# Selecting a crystal from crystals that contain tungsten by its volume per atom

To find the crystal among 12 crystals that contain tungsten whose volume per atom is 17.10 Å³, within 0.40 Å³, the candidates were calculated one by one with VASP at the PBE level.

The table below lists the known mean atomic mass of all the candidates.

```
candidate    structure  mean atomic mass (u)
WSe2         CdI2 type                 113.9
Al3WB2           P-4m2                  47.7
W3Se        Cu3Au type                 157.6
CsW3             Im-3m                 171.1
NbW2S4            C2/m                  84.1
CsW        zinc blende                 158.4
TiW3Te           Pm-3m                 145.4
W4HS8               P1                  76.4
W7Si             Im-3m                 164.4
PdW2Si5         P4/mmm                  76.8
ZrWS5           P4/mmm                  62.2
NaSrYWO6         F-43m                  47.9
```

Earlier results for crystals that contain tungsten show that those with a higher mean atomic mass mostly also have a larger volume per atom, and this trend was used to guide the choice of candidates.

The first calculation was done for WSe2, and the result is 23.48 Å³.

The result is too high, which points to a lower mean atomic mass. The next candidate is therefore NaSrYWO6, with a mean atomic mass of 47.9 u, and it gives 14.27 Å³.

The last two results give a straight line that reaches the target at a mean atomic mass of roughly 68.2 u, and ZrWS5, whose mean atomic mass of 62.2 u is nearest among those left, gives 16.84 Å³.

This meets the target of 17.10 Å³ within the tolerance, so the search ends with this crystal after three runs.